Biaxial strain in the (001) plane as a means of setting the density of YNbO4 (P2_1/c)

The question addressed here is what biaxial strain in the (001) plane gives YNbO4 (P2_1/c) a density of 5.33 g/cm³, allowing a deviation of 0.01 g/cm³. It is answered by calculations with PBEsol in VASP. Runs can be carried out at -1.2, 0, +1.2 and +2.4 % and at no other settings.

The value obtained at +1.2 %, the starting point, is 5.18 g/cm³. The result up to this point is too low. Given that stretching a crystal usually lowers its density, the setting -1.2 % is taken next, and it gives 5.33 g/cm³. This value meets the target within the tolerance, and the search is therefore complete.